Aim: find the biaxial strain in the (001) plane at which MgZnO2 (Cmmm) has a minimum optical phonon frequency of 75.13 cm⁻¹, within 0.70 cm⁻¹. Calculations with r2SCAN in the unnamed code. Available settings for the runs: -1.6, -0.8, 0, +0.8 and +1.6 %. No other values can be run.

Run 1, at 0 %, gives 73.42 cm⁻¹.

The value is below the target, and the direction is not yet known. Second run at −0.8 % gives 64.41 cm⁻¹.

The value moved away from the target, so the next run is at +1.6 %, on the opposite side. It gives 77.46 cm⁻¹.

The last two runs, joined by a straight line, put the target near +1.17 %. At +0.8 %, the nearest setting, the result is 75.24 cm⁻¹.

The target was 75.13 cm⁻¹, and this result is within tolerance. Done.